Which strain along [001] under uniaxial stress gives MgCdTe2 (P-4m2) a volume per atom of 33.70 Å³, within 0.02 Å³? Runs with PBEsol in VASP 6.6.1 settle it. The available settings are -2.4, -1.2, 0, +1.2 and +2.4 %, and no others.

We start at -2.4 % and obtain 33.62 Å³. The current result is too low. Because stretching a crystal usually gives it more volume, the step goes to -1.2 %. It gives 33.71 Å³. The result is close enough to 33.70 Å³, and the search ends here.